# Screening crystals that contain hafnium by formation energy

This memo tracks a search through 11 crystals that contain hafnium for a formation energy of −2.993 eV/atom, within 0.100 eV/atom. Each candidate is run separately with WC in SIESTA.

For each candidate, the mean nearest-neighbour distance from earlier calculations is listed below.

```
candidate,structure,mean nearest-neighbour distance (Å)
HfTa3C4,Pmmm,2.23
Zr2HfTiS8,P-42m,2.44
Hf3Ti3C4,P3m1,2.16
HfSiO4,I-4m2,1.84
HfRuTe,half-Heusler,2.71
HfNb5C3N3,Cm,2.18
HfPtSn2Se8,C2/m,2.61
HfTiSi,P6_3/mmc,2.67
HfO2,P2_1/c,2.07
SrHfO3,P4/mbm,2.18
Ba2SrHfTi2O9,P3m1,2.14
```

Within crystals that contain hafnium, the formation energy is mostly higher when the mean nearest-neighbour distance is larger, based on earlier results. We lean on that here. First up is HfRuTe, with a formation energy of −0.576 eV/atom. Above target, so on to HfTa3C4, where the mean nearest-neighbour distance is smaller (2.23 Å). It gives −0.839 eV/atom. The result is above target, so a smaller mean nearest-neighbour distance is called for. HfSiO4 has 1.84 Å and comes out at −3.035 eV/atom. This one is within tolerance: HfSiO4 comes out at −3.035 eV/atom against a target of −2.993 eV/atom, found in three runs.